The task is to find a pressure for NiAs (NiAs type). At that pressure, the lattice parameter c should be 4.8818 Å, within 0.0040 Å. Calculations with PBEsol in Quantum ESPRESSO answer this. The settings at which a calculation may be performed are restricted to 0, 2.5, 5, 7.5 and 10 GPa.

A first calculation at 2.5 GPa gives 4.9260 Å. So far the result was too high. It is known that pressure usually shortens the lattice parameters. That pointed to 5 GPa as the next setting. The run gave 4.9033 Å. A linear estimate puts the target near 7.4 GPa. The nearest setting available is 7.5 GPa. There the result is 4.8826 Å. The target is met within the tolerance. That ends the search after three runs.